This section seeks the biaxial strain in the (100) plane at which Hf2V2CN3 (C2/m) attains a mean nearest-neighbour distance of 2.0831 Å, to within 0.0010 Å, using PBEsol as implemented in the unnamed plane-wave code. Calculations are available only at 0, +1, +2 and +3 %, so the answer can be given only in terms of these settings.

A first calculation at 0 % gives a value of 2.0682 Å.

The present value is too low. Given that stretching a crystal usually moves its atoms apart, the appropriate step is towards +1 %, and the run at that setting returned 2.0760 Å.

Drawing a straight line through the two most recent runs places the target at roughly +1.9 %, so the next run is made at the nearest available setting, +2 %, and gives 2.0837 Å.

With this value inside the tolerance, the search is complete, having taken three runs in total.

The complete sequence of runs set out above is given in the table below, from the first calculation to the last.

| strain (%) | mean nearest-neighbour distance (Å) |
|---|---|
| 0 | 2.0682 |
| 1 | 2.0760 |
| 2 | 2.0837 |